Screening crystals of two elements for a target transverse speed of sound

Among 14 crystals of two elements, the aim is to find one whose transverse speed of sound is 2.11 km/s, within 0.06 km/s. Each candidate is calculated in turn with SevenNet-l3i5 using SevenNet 0.13.0. The candidates and their mean nearest-neighbour distance, as found in earlier calculations, are as follows.

```
candidate  structure  mean nearest-neighbour distance (Å)
InP         wurtzite                                2.576
MnB2          P6/mmm                                1.903
Co3Ru4          R-3m                                2.586
TiO2           Fd-3m                                1.821
NbAs          I4_1md                                2.640
Al7Pd3         Im-3m                                2.586
Cu7Au          P-6m2                                2.576
Fe4Ni3          I4mm                                2.483
HfCu       CsCl type                                2.802
NbP           I4_1md                                2.545
FeW3           Fm-3m                                2.707
PdP2            C2/c                                2.270
AlPd7         I4/mmm                                2.742
RhRu11          Pmm2                                2.659
```

In earlier results for crystals of two elements, mean nearest-neighbour distance and transverse speed of sound have mostly moved in opposite directions, a larger mean nearest-neighbour distance going with a lower transverse speed of sound. This helps decide which candidate to try.

1. The search starts with HfCu, whose transverse speed of sound comes out as 1.68 km/s.
2. The value falls short of the target. Next is Al7Pd3, which has a smaller mean nearest-neighbour distance (2.586 Å), and it gives 2.21 km/s.
3. A linear estimate places the target at a mean nearest-neighbour distance of about 2.627 Å. The nearest candidate still available is NbAs, with 2.640 Å, and its result is 3.02 km/s.
4. Contrary to the rule of thumb, NbAs took the value further from the target. The mean nearest-neighbour distance is evidently not the only factor, and the search goes on. To bring the value down, a crystal with a larger mean nearest-neighbour distance is chosen: AlPd7, at 2.742 Å. It gives 2.14 km/s.

The result for AlPd7, 2.14 km/s, meets the target, ending the search after four runs.